Among 16 crystals that contain nickel, one with a volume per atom of 12.4 Å³ (within 0.3 Å³) is sought. Candidates are calculated one after the other with PBEsol in VASP. Already known for each candidate is the mean atomic mass, as listed here:

```
candidate	structure	mean atomic mass (u)
TlNiSb2	P-4m2	126.65
FeNiMo	P3m1	70.16
VNiCu	Imm2	57.73
HfNi2Si2	I4/mmm	70.41
ScNi2Si2	I4/mmm	43.70
Co8NiMo	P3m1	62.61
Ti2Ta2NbNi5	P4/mmm	84.40
MnNi2Pt3	P2/m	126.26
CoNiSiGe	Pmc2_1	54.59
NiAsO3	R3m	36.32
Ni2AgAuPd2Sn2	P3m1	109.06
CrNi3	Fm-3m	57.02
Hf3Ni4Si	Pm	99.79
HfNiSi2	P4/mmm	73.34
Li2Mn3NiO8	R3m	26.10
Zn2NiAu	Heusler	96.61
```

Among crystals that contain nickel, mean atomic mass and volume per atom mostly rise together according to earlier results. This trend was used to pick the next candidate. For VNiCu, taken as the first candidate, 11.4 Å³ is obtained. The value is too low. A candidate with a higher mean atomic mass, FeNiMo at 70.16 u, was calculated next and yields 12.5 Å³. This crystal meets the tolerance and is the one that was looked for.